**Target band gap of BaSr2Sn3O9 (P4/mmm) and the corresponding biaxial strain in the (001) plane**

The question is at which biaxial strain in the (001) plane the band gap of BaSr2Sn3O9 (P4/mmm) comes to 1.09 eV, within 0.03 eV. It was answered by calculations with PBEsol using ABINIT 10.8.3. Results can be obtained at -1.6, -0.8, 0, +0.8 and +1.6 %, and at no other settings.

The first run, at −0.8 %, gave 1.22 eV.
As the value was too high and the direction of change was not yet known, a second run was made at −1.6 %. It gave 1.36 eV.
A linear estimate from the last two runs places the target near −0.06 %. The run was made at 0 %, the closest setting available, and gave 1.08 eV.
This lies within the tolerance, and the search was ended after three runs.